# Search for a given density among crystals that contain niobium

This entry seeks, among 10 crystals that contain niobium, one with a density of 9.25 g/cm³, within 0.40 g/cm³. The density is calculated for one candidate at a time with LDA in VASP 6.6.1. For every candidate the mean atomic mass is already available:

```
candidate  structure  mean atomic mass (u)
Nb2SnC      P6_3/mmc                    79
TaNb3          Fm-3m                   115
NbPtIrRu        P4mm                   145
NbSeO         P6_3mc                    63
TaNbN2         P-6m2                    75
NbW2       CdI2 type                   154
Sr2LuNbO6       Amm2                    54
Sr2NbSnO6     P4/mmm                    48
ZrNbC           P2/m                    65
ZrNb4N5         R-3m                    53
```

The choice is guided by earlier results for crystals that contain niobium: those with a higher mean atomic mass mostly have a higher density. A first calculation, for NbSeO, yields 6.40 g/cm³. With the result too low, Nb2SnC is chosen for its higher mean atomic mass of 79 u. It returns 8.60 g/cm³. The value is below the target. A candidate with a higher mean atomic mass, TaNb3 at 115 u, gives 11.11 g/cm³. Results so far, together with the search rule, put the mean atomic mass of the sought crystal between 79 u and 115 u. Among the untried candidates, none lies in this range, so the search stops here after three runs. The closest value, 8.60 g/cm³, was that of Nb2SnC.